### Screening crystals of space group P6/mmm that contain molybdenum for a target value of the formation energy

Using PBEsol in the unnamed code, the formation energy is calculated for one candidate after another, in order to find which of 9 crystals of space group P6/mmm that contain molybdenum reaches -0.1296 eV/atom within 0.0200 eV/atom.

The mean atomic mass is known for every candidate and is given in the following table.

| candidate | mean atomic mass (u) |
|---|---|
| MoB2 | 39 |
| Pd6MoSi6 | 69 |
| Ni6MoSi6 | 47 |
| Al2Mo | 50 |
| Co6MoSi6 | 48 |
| Cu2Mo | 74 |
| MoO3 | 36 |
| Al3Mo4 | 66 |
| Ru6MoSi6 | 67 |

Among crystals of space group P6/mmm that contain molybdenum, a higher mean atomic mass has in earlier results mostly gone with a higher formation energy, and the search is guided accordingly. The first crystal calculated is Ni6MoSi6, with a result of -0.5635 eV/atom. As the value falls short of the target, the next candidate should have a higher mean atomic mass. This is Al2Mo, at 50 u, which gives -0.1346 eV/atom. The search is thus complete: this crystal meets the requirement within the tolerance.